**A wanted mean nearest-neighbour distance for ZrAl (P4/mmm), reached by changing the strain along [001] under uniaxial stress**

Goal: the strain along [001] under uniaxial stress at which the mean nearest-neighbour distance of ZrAl (P4/mmm) reaches 2.959 Å, within 0.001 Å. Calculations use PBEsol in Quantum ESPRESSO. The available settings are -1.6, -0.8, 0, +0.8 and +1.6 %. No others can be run.

The first run is at -1.6 %. It gives 2.951 Å. The result is too low. From physics, stretching a crystal usually moves its atoms apart. That points to -0.8 % as the next setting. -0.8 % gives 2.959 Å. This is close enough. The search is complete after two runs.